We look among 8 crystals of space group R3m for one whose c/a ratio equals 7.696 to within 0.300. Each candidate in turn receives a PBEsol calculation in the unnamed code.

Before any calculation, we have the mean atomic mass of every candidate, as follows.

```
candidate  mean atomic mass (u)
GeTe                     100.11
InGaZnO4                  44.85
AlZnInO4                  38.74
CrAgS2                    56.00
Zn3InGaO6                 43.33
CsGeI3                   117.25
BaTiO3                    46.64
ZnS                       48.72
```

The choice of the next candidate follows a trend seen in earlier results for crystals of space group R3m: a higher mean atomic mass mostly comes with a smaller c/a ratio.

We begin with ZnS, which gives 7.374.

Too low a value calls for a lower mean atomic mass. With 46.64 u, BaTiO3 fits, and its calculation yields 1.229.

The result for BaTiO3 moves away from the target, against the rule of thumb, so the mean atomic mass is not all that counts. We continue the search. We are below the target and move to Zn3InGaO6, whose mean atomic mass of 43.33 u is lower. This gives 12.577.

Too high a value calls for a higher mean atomic mass. With 44.85 u, InGaZnO4 fits, and its calculation yields 7.769.

This crystal matches the target 7.696 and ends the search after four runs.